Using r2SCAN+D3(BJ) in VASP, we looked for the biaxial strain in the (001) plane at which the effective hole mass of MgSn5O6 (P4mm) equals 1.426 mₑ to within 0.010 mₑ. Runs are only possible at the following settings: -0.8, 0, +0.8 and +1.6 %.

The first run, at 0 %, gives 1.347 mₑ. Because the result is too low and the trend is not yet known, a second calculation follows at +1.6 %, with 1.482 mₑ. Fitting a straight line through the two most recent results gives about +0.94 %, and the nearest setting, +0.8 %, yields 1.426 mₑ. This lies within the tolerance of the target, so the search ends here, after three runs.